To find the share of Ti replaced by Nb at which ZrTi2 (P-6m2) attains a lattice parameter c of 2.8587 Å, within 0.0070 Å, we performed a series of PBEsol calculations with Quantum ESPRESSO 7.5. Since runs are possible only at 0, 25, 50, 75 and 100 %, the answer is restricted to these values.

The search started from 0 %, which gives a value of 2.8963 Å. With the first run at the edge of the range giving too high a value, the search could continue in one direction only, and the run at 50 % then gave 2.8276 Å. Drawing a straight line through the last two points suggests that the target is reached at roughly 27 %. At the nearest available setting, 25 %, the calculation yields 2.8618 Å. The result is thus within the tolerance, and the search concluded after three runs in total.